A search among crystals that contain germanium for a given density of states near the Fermi level: progress report

This search covers 11 crystals that contain germanium. The aim is a density of states near the Fermi level of 0.31 states/eV per atom, with a tolerance of 0.02 states/eV per atom, and the density of states near the Fermi level is computed with PBE in the unnamed plane-wave code for one candidate at a time. The table below lists the volume per atom of each candidate, taken from earlier calculations.

```
candidate           volume per atom (Å³)
CoNiGe2 (Pmm2)                      13.1
TaGe (zinc blende)                  25.0
Mn2SiGe (P2_1)                      12.2
HfTa2Nb2Ge5 (R3m)                   18.6
GeSn (R-3m)                         30.4
MnFeGe4 (I422)                      14.6
Ti2SiGe (Pmmm)                      15.4
Co3Ge2 (P-6m2)                      13.0
GePb2 (I-4m2)                       36.9
VSiGe (F222)                        13.8
GeSn (Fmmm)                         24.1
```

Earlier results for crystals that contain germanium show that those with a larger volume per atom mostly have a lower density of states near the Fermi level. We use this to guide the choice of candidates.

A first run for Ti2SiGe yields 0.61 states/eV per atom. The target lies lower, so we went to a crystal with a larger volume per atom: TaGe, at 25.0 Å³, which gives 0.84 states/eV per atom. For TaGe the value went the wrong way, which shows that the volume per atom alone does not decide the outcome. Since the value is too high, we picked GePb2, which has a larger volume per atom of 36.9 Å³. The result is 0.32 states/eV per atom. With this value inside the tolerance, the search is complete and this crystal is the answer.